The question was at which pressure the electronic permittivity of PbTiO3 (P4mm) would come to 7.620, with a tolerance of 0.050. Calculations with PBEsol in VASP 6.6.1 were used to answer it. Calculations were possible only at 0, 2.5, 5, 7.5 and 10 GPa, so the search was restricted to these settings.

A first run was made at 0 GPa. It gave 7.190. The first result, obtained at the end of the available range, was too low. Only one direction was left to search, and 5 GPa was tried next. It gave 7.822. The last two runs, joined by a straight line, pointed to about 3.4 GPa. The next run was therefore made at 2.5 GPa, the nearest available setting, and gave 7.594. This met the requirement, and no further runs were made.